Finding the biaxial strain in the (010) plane at which Si6Ge3Sn3N16 (P1) has the desired minimum direct gap

At what biaxial strain in the (010) plane does the minimum direct gap of Si6Ge3Sn3N16 (P1) reach 2.763 eV, within 0.005 eV? This is determined by calculations with LDA in VASP. Structural relaxation had been carried out earlier with r2SCAN, not with the method of these calculations. Runs can be carried out at the following settings only: -2.25, -1.5, -0.75 and 0 %.

A first run is made at -0.75 %. It gives 2.713 eV.

As the value is below the target and one run cannot show the direction, the next run is at -1.5 %. The result is 2.752 eV.

Moving in the same direction, the next run is made at -2.25 %, since the last step fell short. The result is 2.776 eV.

No setting meets the tolerance. The target of 2.763 eV lies between the results for -2.25 % and -1.5 %, which are neighbouring settings, but neither result is close enough. The closer of the two is -1.5 %, with 2.752 eV. A straight line between the two results reaches the target at about -1.84 %.